Here we ask which of 12 crystals that contain lead comes within 0.100 eV of a minimum direct gap of 1.189 eV. Calculations with r2SCAN in VASP are run for one candidate after another. The structures used here come from an earlier relaxation with PBE. The mean atomic mass of the candidates is already available and is listed here.

| candidate | structure | mean atomic mass (u) |
|---|---|---|
| SrZrHfPbO6 | Pm | 66 |
| SnPb2S3 | I4/mmm | 105 |
| SnPbB2O6 | R-3 | 44 |
| SnPbTeS | Cm | 121 |
| CaZr2PbO6 | Pmm2 | 53 |
| PbTiO3 | R3m | 61 |
| SnPbSeS | R3m | 109 |
| WPbO4 | P2_1/c | 76 |
| PbIBr | P4/nmm | 138 |
| TaPb2BiO6 | Pmm2 | 90 |
| Cd5PbSe6 | P3m1 | 104 |
| SiPbO4 | P2_1 | 50 |

For crystals that contain lead, earlier results point to an opposite trend: a higher mean atomic mass mostly means a smaller minimum direct gap. That trend guides our choice.

The search opens with TaPb2BiO6, whose calculated minimum direct gap is 2.129 eV.

That is too high, so next we take a crystal with a higher mean atomic mass: SnPb2S3, whose mean atomic mass is 105 u. It gives 0.235 eV.

Joining the last two results with a straight line points to a mean atomic mass of about 97 u. Among the remaining crystals, Cd5PbSe6 is closest with 104 u. It yields 1.228 eV.

This is the crystal that meets the target, found after three runs.